Target: a minimum optical phonon frequency of 402.0 cm⁻¹ within 1.0 cm⁻¹ for WC (WC type). Variable: biaxial strain in the (0001) plane. Calculations: SevenNet-0, SevenNet 0.13.0. Runs can be made only at 0, +1, +2 and +3 %.

At +3 %, the first run gives 381.1 cm⁻¹. Since the first run already sat at an end of the range and came out too low, every remaining candidate lies on one side of it. Next: +2 %. Result: 386.3 cm⁻¹. Not yet at the target, though moving toward it. Run at +1 %: 393.6 cm⁻¹. A straight line through the last two runs reaches the target at about -0.2 %. The nearest available setting is 0 %, which gives 402.2 cm⁻¹. This is close enough to the target, and the search ends here after four runs.